We calculate the minimum direct gap of 10 crystals that contain indium with HSEsol in VASP, one candidate at a time, until one comes within 0.200 eV of 6.992 eV. Structure relaxation was done in an earlier step, using r2SCAN.

For every candidate the mean atomic mass is known in advance, as shown here.

```
candidate           mean atomic mass (u)
In6AsP5 (Cm)                        76.6
Ba2NbInO6 (Fm-3m)                   57.8
Al3InN4 (Pm-3m)                     31.5
AlGaIn2P4 (Cm)                      56.3
Na3InF6 (Fm-3m)                     29.8
GaIn2AsP2 (Cc)                      72.7
AlInAsP (P3m1)                      61.9
Ga2In4As3P3 (P3m1)                  76.4
GaIn2N3 (Imm2)                      56.9
Sc2GaInO6 (R3)                      37.0
```

In earlier results for crystals that contain indium, the minimum direct gap was mostly smaller where the mean atomic mass was higher. We use that to pick the next candidate.

We start with GaIn2N3, which gives 1.004 eV.

Too low, so we pick a candidate with a lower mean atomic mass. Al3InN4 has 31.5 u and gives 4.520 eV.

We need to go up, so we try Na3InF6, whose mean atomic mass of 29.8 u is lower. The calculation gives 6.957 eV.

Since the value is within the tolerance, this is the crystal the search was meant to find.